# Screening crystals of three elements for one particular maximum zone-centre phonon frequency without LO shift

Which of 11 crystals of three elements has a maximum zone-centre phonon frequency without LO shift of 588 cm⁻¹, within 20 cm⁻¹? The maximum zone-centre phonon frequency without LO shift is calculated with LDA in VASP 6.6.1, one candidate at a time. Earlier calculations already give the bulk modulus of each candidate. The table below lists them.

```
candidate         structure  bulk modulus (GPa)
TaPbO3     cubic perovskite               222.0
Si4GeSn5               Imm2                63.1
ScAlN2               P4/mmm               240.7
NaTlF4                 R-3m                72.0
Al2InSb3              I-4m2                52.8
HfRhBi         half-Heusler               150.1
MgSn2Br6              P-31m                37.4
TiBiO3     cubic perovskite               207.4
ScCd3C                Pm-3m                84.7
ZrPtSi         half-Heusler               175.6
BiPS4                   I-4                37.6
```

Past calculations on crystals of three elements point to a trend. A higher bulk modulus mostly comes with a higher maximum zone-centre phonon frequency without LO shift. This guides the choice of candidates. We start with NaTlF4. The calculation gives 451 cm⁻¹. The result falls short. We turn to a crystal with a higher bulk modulus: HfRhBi, at 150.1 GPa. Its result is 192 cm⁻¹. With HfRhBi, the value went the wrong way. The bulk modulus clearly does not tell the whole story. We continue. Since the result is too low, we turn to ScAlN2, which has a higher bulk modulus (240.7 GPa). It gives 647 cm⁻¹. Drawing a straight line through the last two results suggests a bulk modulus of about 229.0 GPa. Next is TaPbO3, which comes nearest with 222.0 GPa. It returns 599 cm⁻¹. The result falls within the tolerance. This is the crystal the search set out to find.